The target is a bulk modulus of 66.1 GPa, with a tolerance of 6.0 GPa. We compute candidates from 10 crystals that contain gallium one after the other, using r2SCAN in the unnamed plane-wave code. The table below lists the formation energy of each candidate from earlier calculations.

<table>
<tr><th>candidate</th><th>formation energy (eV/atom)</th></tr>
<tr><td>Ga3InSb4 (Amm2)</td><td>-0.22</td></tr>
<tr><td>GaAgTe2 (I-42d)</td><td>-0.34</td></tr>
<tr><td>Ga2Ru (P4/mmm)</td><td>-0.35</td></tr>
<tr><td>HfZn3Ga3 (R-3m)</td><td>-0.19</td></tr>
<tr><td>AlGaIn2Se6 (P-6m2)</td><td>-0.61</td></tr>
<tr><td>Ti2GaNi2P (R3m)</td><td>-0.79</td></tr>
<tr><td>Mg2Be9Ga (P-62m)</td><td>0.36</td></tr>
<tr><td>GaCd3C (Pm-3m)</td><td>0.75</td></tr>
<tr><td>Sc2AlGaN4 (Cm)</td><td>-1.41</td></tr>
<tr><td>Y2ScGaN4 (R-3m)</td><td>-1.49</td></tr>
</table>

Among crystals that contain gallium, a higher formation energy has mostly gone together with a lower bulk modulus in earlier results, and the search makes use of this.

For Mg2Be9Ga, the first candidate, we obtain a bulk modulus of 85.4 GPa. Too high. Next comes GaCd3C, with a higher formation energy of 0.75 eV/atom. We obtain 67.0 GPa. The result lies within the tolerance. We take this crystal as the answer and end the search.